**Finding the pressure that gives Zr2Co2SbP (R3m) its wanted mean nearest-neighbour distance**

This search asks at which pressure Zr2Co2SbP (R3m) reaches a mean nearest-neighbour distance of 2.457 Å, within 0.001 Å. GPAW with PBE supplies the values. The available runs use 0, 1.5, 3 and 4.5 GPa, and nothing lies in between.

Starting at 0 GPa, we find 2.464 Å.

The current result is too high. Since pressure usually brings the atoms closer together, the next run moves to 1.5 GPa, which gives 2.457 Å.

The result falls within the tolerance, which completes the search.